**Searching crystals that contain cadmium for a crystal with the maximum zone-centre phonon frequency without LO shift I need**

The search covers 14 crystals that contain cadmium, looking for a maximum zone-centre phonon frequency without LO shift of 192.95 cm⁻¹ within 20.00 cm⁻¹, and each candidate is calculated individually with PET-OMat-S in UPET. For each candidate, the mean nearest-neighbour distance is known from previous calculations and is shown below.

```
candidate    structure  mean nearest-neighbour distance (Å)
MgCdAsCl          P3m1                                2.573
MnCd3O4          Pm-3m                                2.362
Zn5CdSe2S4        P3m1                                2.389
Cd2SeS             R3m                                2.600
CdGeBiN           P3m1                                2.209
MgZn3CdSe5        Imm2                                2.524
CdHgSeS           Pmm2                                2.616
YCd          CsCl type                                3.249
MgCdSnS3          P3m1                                2.731
CdPbSe2         P6_3mc                                2.753
CrCdS2             R3m                                2.434
Cd2Fe3Co3C2       P4mm                                2.081
Sr2Zn5Cd5        P-6m2                                2.869
Mg3Cd3Te5Se         Cm                                2.768
```

The choice of candidates is guided by earlier results for crystals that contain cadmium, in which a larger mean nearest-neighbour distance has mostly gone together with a lower maximum zone-centre phonon frequency without LO shift. First up is Mg3Cd3Te5Se, with a result of 271.51 cm⁻¹. That is too high, so the next candidate should have a mean nearest-neighbour distance that is larger: Sr2Zn5Cd5, with 2.869 Å. It gives 188.58 cm⁻¹. This is the crystal we were looking for, so the search stops here.